The question here is which thickness of a film with (001) faces brings the work function of NbC (rock salt) to 3.692 eV, within 0.006 eV. We answer it with PBE calculations in GPAW. The possible settings are 6.7, 9, 11.2 and 13.4 Å. Runs at other values are not an option.

At 6.7 Å, the first calculation comes out at 3.545 eV.

The opening run sat at one end of the range of settings, and its value was too low. With only one direction left to explore, we move to 11.2 Å, which produces 3.693 eV. That is close enough, and the search ends.